## The band gap across crystals of space group C2 and how to hit a target

To find which of 14 crystals of space group C2 has a band gap of 3.31 eV within 0.20 eV, we run PBE0 calculations in VASP 6.6.1, one candidate at a time. The crystal structures had been relaxed beforehand with r2SCAN.

Below we list the mean atomic mass, which is already available for all candidates.

```
candidate	mean atomic mass (u)
Si2SnCO8	26.2
CdCu2SnSe2S2	72.5
Sc3Al2InN6	32.3
Mg3Zn3In4N8	46.7
MgZn2CdO4	41.4
Sc2AlInSi4O14	25.8
ScAlSi2O7	21.8
ScInSi2O7	29.8
Zn2Sn2Sb3P	95.6
Mg3Zn3Al4N8	27.2
Cd4Hg2Te4SeS	122.7
TiHg4GeSe8	111.0
Mg3Zn3Ga4N8	36.7
Ti2GeO6	29.4
```

Earlier work on crystals of space group C2 suggests a helpful rule for them: where the mean atomic mass is higher, the band gap is mostly smaller. This guides the choice. We begin with ScInSi2O7, whose band gap comes out as 6.23 eV. The last result is too high, which points to a crystal with a higher mean atomic mass. For Zn2Sn2Sb3P, with 95.6 u, we get 1.28 eV. A straight line through the last two results puts the target at a mean atomic mass of about 68.6 u. Of the remaining candidates, CdCu2SnSe2S2 (72.5 u) comes closest, and it gives 1.59 eV. With the result below the target, we try Mg3Zn3In4N8, whose mean atomic mass of 46.7 u is lower. Its result is 1.70 eV. The value falls short, so we move to Sc3Al2InN6, with a lower mean atomic mass of 32.3 u, and obtain 3.26 eV. This crystal fits the target of 3.31 eV, which ends the search.